At which thickness of a film with (010) faces does the minimum direct gap of ZnCdHgTe3 (Imm2) come to 1.800 eV, within 0.040 eV? I answered this with calculations using HSE06@PBE in GPAW 26.7.0. All calculations used structures that had previously been relaxed with PBE. Only 4.6, 6.9, 9.2 and 11.4 Å can be used as settings.

Starting at 4.6 Å, I obtain 2.264 eV. First run: an extreme setting, and the value is too high. There is nothing further out in that direction, so the search moves the other way. 9.2 Å gives 1.720 eV.

With the target between the values at 4.6 Å and 9.2 Å, I chose 6.9 Å, which lies between these settings, and obtained 1.817 eV. The value is within the tolerance, so the search was complete after three runs.